Screening crystals of space group Cm that contain sulfur for a given band gap

The aim was to find, among 12 crystals of space group Cm that contain sulfur, a crystal whose band gap is 1.39 eV to within 0.06 eV. Each candidate was calculated separately using PBEsol in GPAW. Listed here is the formation energy of each candidate, as obtained in earlier calculations.

```
candidate      formation energy (eV/atom)
Mg4Zn2CdHgS8                       -1.013
ZnCd3Se2S2                         -0.625
Sn2Pb4TeSe2S3                      -0.468
MgZn2CdSe2S2                       -0.838
ScAlGaInS6                         -1.031
Mg2GeS2O2                          -1.545
MnIn2AgSe3S                        -0.330
ZrSeS                              -1.467
ZnCd4S5                            -0.671
In2BiSbSe2S2                       -0.336
Na3LiS6                            -0.701
Zn4TeSe2S                          -0.611
```

The choice of the next candidate is guided by earlier results for crystals of space group Cm that contain sulfur, in which a higher formation energy mostly coincided with a smaller band gap. Starting with Sn2Pb4TeSe2S3, the result is 0.25 eV. The value is too low. Moving to a lower formation energy, the next candidate was ScAlGaInS6, with -1.031 eV/atom, and it gave 1.36 eV. This is the crystal in question, and the search ends after two runs.